### Matching a set Young's modulus within a group of crystals that contain copper

We search 12 crystals that contain copper for a Young's modulus of 114.9 GPa, within 5.0 GPa. Each candidate needs its own calculation. These use EAM in LAMMPS 22 Jul 2025.

The mean nearest-neighbour distance of each candidate was calculated earlier. The next table gives these values.

```
candidate          mean nearest-neighbour distance (Å)
CuAuPd (P2/c)                                     2.69
Zr2CuPt (P4/mmm)                                  2.82
Ni5Cu3 (R-3m)                                     2.51
Co4Cu3Ag (I4/mmm)                                 2.54
Cu6AuPd (Fm-3m)                                   2.63
NiCu2Ag (P-3m1)                                   2.56
Co4NiCu2Pt (P2/m)                                 2.51
Co3Ni3Cu2 (P4mm)                                  2.51
CoNi2Cu (Pmm2)                                    2.49
ZrCu6Mo (Pmm2)                                    2.55
CoCuAg2 (P2/m)                                    2.73
CoNi4Cu2Pt (P3m1)                                 2.50
```

The choice is guided by earlier results for crystals that contain copper. In those, the mean nearest-neighbour distance and the Young's modulus mostly move in opposite directions. A larger mean nearest-neighbour distance therefore points to a lower Young's modulus. First comes CoNi2Cu. The calculated Young's modulus is 197.0 GPa. This is too high. So we pick a crystal with a larger mean nearest-neighbour distance: CoCuAg2, with 2.73 Å. It gives 116.2 GPa. This crystal meets the tolerance. The search ends after two runs.